The aim is to find the biaxial strain in the (001) plane that brings the minimum direct gap of SnO2 (rutile) to 2.43 eV, to within 0.02 eV. Calculations use HSE06@PBE in GPAW. Before these calculations, the crystal structures were relaxed with PBEsol. Runs can only be done at 0, +1.5, +3 and +4.5 %.

We start at 0 % and obtain 2.73 eV. Starting from an extreme setting left just one direction open once the first value proved too high. Next in line is +3 %, which yields 2.44 eV. This lies within the tolerance of the target, so the search ends after two runs.